### Mean nearest-neighbour distance of YSc4N5 (I4/m) as a function of biaxial strain in the (110) plane

The target is a mean nearest-neighbour distance of 2.227 Å for YSc4N5 (I4/m), with a tolerance of 0.001 Å. The setting varied is biaxial strain in the (110) plane, and each point is calculated with r2SCAN in the unnamed code. No settings other than -2, -1, 0, +1 and +2 % can be run.

We start at +2 % and obtain 2.231 Å. The current value is too high. It is known that stretching a crystal usually moves its atoms apart. Accordingly, 0 % comes next and yields 2.222 Å.

A straight line through the last two results puts the target near +1.1 %. We run the nearest available setting, +1 %, and get 2.227 Å. With the result this close to 2.227 Å, within the tolerance, no further runs are needed. The search took three runs.